# A crystal with a chosen volume per atom among crystals of space group P3m1

We looked for a crystal among 14 crystals of space group P3m1 whose volume per atom is 28.12 Å³, within 0.70 Å³, calculating one candidate at a time using r2SCAN+rVV10 in VASP 6.6.1. The mean atomic mass of every candidate is already known and is listed below.

| candidate | mean atomic mass (u) |
|---|---|
| ZrTa3Al2C2 | 89 |
| CrMoCN | 43 |
| ScGe2SbTe5 | 106 |
| SiSn3C2 | 68 |
| Hg4Se3S | 134 |
| TaMo2Te4Se2 | 116 |
| TiSnTe4 | 113 |
| Mo2SeS3 | 61 |
| WMoTe3Se | 124 |
| HfSnS4 | 71 |
| Mo4TeSe5S2 | 81 |
| AlGa2P3 | 43 |
| Si4GePb2C5 | 55 |
| InB2SbN2 | 48 |

The choice is guided by earlier results for crystals of space group P3m1. In these, crystals with a higher mean atomic mass mostly also have a larger volume per atom. A first calculation for InB2SbN2 yields a volume per atom of 12.09 Å³. The value falls short, which points to a crystal with a higher mean atomic mass. Next is WMoTe3Se (124 u), giving 24.45 Å³. Since the value is too low, the next candidate should have a higher mean atomic mass. That is Hg4Se3S, at 134 u, and it yields 28.38 Å³. That settles it. This crystal is the one looked for, after three runs in total.